Searching crystals of space group R-3c for a target density

Among 13 crystals of space group R-3c, we want one whose density comes to 8.434 g/cm³, within 0.200 g/cm³. Calculations run one candidate at a time with PBEsol in Quantum ESPRESSO 7.5. The table below lists the mean atomic mass of each candidate, which is already known.

| candidate | mean atomic mass (u) |
|---|---|
| PdF3 | 40.85 |
| Ti2O3 | 28.75 |
| KBe2BO3F2 | 17.10 |
| Cs6Cl4O | 86.84 |
| CaGeO3 | 32.14 |
| LaCuO3 | 50.09 |
| PtPb4O6 | 101.81 |
| Sr4PtO6 | 58.32 |
| InF3 | 42.95 |
| Ag2I3 | 119.29 |
| Au2I3 | 154.93 |
| Cu2Br3 | 73.36 |
| In2S3 | 65.16 |

In earlier results for crystals of space group R-3c, the ones whose mean atomic mass is higher mostly have a density that is higher, so the mean atomic mass is a useful guide here.

We start with Cu2Br3, which gives a density of 5.862 g/cm³. Below the target. Ag2I3 has a higher mean atomic mass, 119.29 u, and gives 6.522 g/cm³. Too low a value calls for a higher mean atomic mass. The candidate Au2I3, with 154.93 u, is calculated next and gives 8.568 g/cm³. With that, the crystal we were after is found, after three runs.